Task: find the pressure at which the density of SrZrO3 (cubic perovskite) reaches 5.520 g/cm³, within 0.009 g/cm³. Calculations use PBEsol in VASP. We can run at 0, 1.5, 3 and 6 GPa and at no other setting.

We begin at 0 GPa and get 5.333 g/cm³. Current result: too low. From physics, pressure raises the density. So the search moves to 1.5 GPa. Result: 5.381 g/cm³. The last two points, joined by a straight line, hit the target near 5.8 GPa. Next run: 6 GPa. Result: 5.517 g/cm³. The target was 5.520 g/cm³. This result is within the tolerance, so the search stops.